Finding a target longitudinal speed of sound for LiAlGe (half-Heusler) by varying the share of Ge replaced by Si

Our question is simple to state: what share of Ge replaced by Si brings the longitudinal speed of sound of LiAlGe (half-Heusler) to 6.1 km/s, to within 0.1 km/s? Calculations with PBEsol in Quantum ESPRESSO 7.5 will tell us. Runs are available at 0, 25, 50, 75 and 100 % and at no other settings.

A first calculation at 75 % yields 7.6 km/s. That is too high. With one run we cannot yet tell which way to go, so we try 50 % next and get 7.0 km/s. We moved in the right direction, just not far enough. At 25 % we get 6.6 km/s. Since the last step helped but fell short, the next run is at 0 %, further along. It gives 6.2 km/s. This is within the tolerance of the target, so the search ends here after four runs.